## A crystal with a set minimum direct gap among crystals of two elements

Candidates: 12 crystals of two elements. Wanted: a minimum direct gap of 1.70 eV, tolerance 0.10 eV. The minimum direct gap is computed candidate by candidate with r2SCAN+rVV10 in the unnamed code. Each candidate's mean atomic mass is known in advance:

```
candidate         mean atomic mass (u)
InS (P-6m2)                         73
CO2 (Pbcn)                          15
WO2 (R3m)                           72
Nb2O5 (P2/m)                        38
In2O3 (R-3c)                        56
GeO2 (C222_1)                       35
AlS (P6_3/mmc)                      30
GaTe (P6_3mc)                       99
NiO2 (P6_3mc)                       30
In2O3 (R-3)                         56
HfS2 (CdI2 type)                    81
ZnS (Cmcm)                          49
```

Guide for this search: among crystals of two elements, those with a higher mean atomic mass mostly have a smaller minimum direct gap. This comes from earlier results.

1. The first candidate is In2O3 (R-3c). Its minimum direct gap comes out as 1.85 eV.
2. That is too high. Next comes a crystal with a higher mean atomic mass: WO2, at 72 u. It gives 1.74 eV.

This is the crystal that was looked for. The search ends here.